Choice of strain along [110] under uniaxial stress for a target transverse strain of SiC (zinc blende)

We search for the strain along [110] under uniaxial stress that brings the transverse strain of SiC (zinc blende) to -0.764 %, within 0.080 %, using Vashishta calculations in LAMMPS. Runs can be made at -3, -1.5, +1.5 and +3 % and at no other settings.

Starting at -1.5 %, the result is 0.384 %. The value so far is too high. Since a crystal that is stretched in one direction usually shrinks across it, the next setting is +1.5 %, which gives -0.375 %. A straight line through the last two runs reaches the target at about +3.0 %. The nearest available setting, +3 %, gives -0.745 %. This lies within the tolerance, and the search is complete.